### Matching a target elastic constant C12 within crystals that contain zinc

This search covers 14 crystals that contain zinc. The target elastic constant C12 is 30.8 GPa, within 2.0 GPa. Candidates are calculated one after the other with Stillinger-Weber in LAMMPS.

For each candidate, earlier calculations provide the mean nearest-neighbour distance. These values are listed below.

| candidate | mean nearest-neighbour distance (Å) |
|---|---|
| Zn3Cd2Te3Se2 (R3m) | 2.573 |
| ZnCd2HgTe4 (P3m1) | 2.734 |
| Zn5Te3Se2 (R3m) | 2.532 |
| Zn4CdSe3S2 (R3m) | 2.414 |
| ZnHg4Se5 (R3m) | 2.572 |
| Zn5Te3S2 (R3m) | 2.474 |
| ZnCdSe2 (R3m) | 2.494 |
| Zn3HgSe4 (P3m1) | 2.471 |
| Zn3Cd3Te5S (P3m1) | 2.632 |
| Zn3Hg2Te5 (I-4m2) | 2.692 |
| Zn4TeSeS2 (R3m) | 2.417 |
| Zn2CdHg3Se6 (P3m1) | 2.534 |
| ZnCdSe2 (I-42d) | 2.505 |
| Zn5Te3Se2 (I-4m2) | 2.544 |

The choice uses a trend seen before in crystals that contain zinc. Crystals of this kind with a larger mean nearest-neighbour distance mostly have a lower elastic constant C12. First candidate: Zn3Cd3Te5S. Its elastic constant C12 comes out at 35.6 GPa. Above the target. Next candidate: Zn3Hg2Te5, with a larger mean nearest-neighbour distance of 2.692 Å. Result: 31.0 GPa. Zn3Hg2Te5 gives 31.0 GPa. This meets the target of 30.8 GPa, after two runs.